Using PBE+D4 in CP2K 2026.2, we calculated the band gap for one candidate at a time in order to find which of 10 crystals of three elements reaches 0.907 eV within 0.200 eV. All calculations were carried out on structures relaxed beforehand with PBE.

The mean atomic mass, which is already known for every candidate, is listed below.

```
candidate	structure	mean atomic mass (u)
Ga5Sb2As3	Imm2	81.7
CaCO3	Pnma	20.0
Li2CO3	C2/m	12.3
BiSbO4	Cmmm	65.8
In2SbAs	Pmn2_1	106.6
AgHF2	R-3m	36.7
Cs2Ba3Sr3	R3m	117.6
In5Sb2As3	Imm2	104.2
InCuSe2	I-42d	84.1
Al3InN4	P-43m	31.5
```

The selection relied on a trend seen in earlier results for crystals of three elements, in which a higher mean atomic mass usually accompanies a smaller band gap. We began with InCuSe2, for which the band gap was calculated to be 0.000 eV. Since the value was too low, BiSbO4 was calculated next, its mean atomic mass of 65.8 u being lower. The result was 0.701 eV. With the result below the target, the search moved to Al3InN4, whose mean atomic mass is lower at 31.5 u, and obtained 2.475 eV. With the result above the target, the search moved to AgHF2, whose mean atomic mass is higher at 36.7 u, and obtained 1.679 eV. On the basis of the results obtained so far and the rule that guided the search, the sought crystal should have a mean atomic mass between 36.7 u and 65.8 u. None of the untried candidates falls within this range. The closest value found was that of BiSbO4, at 0.701 eV.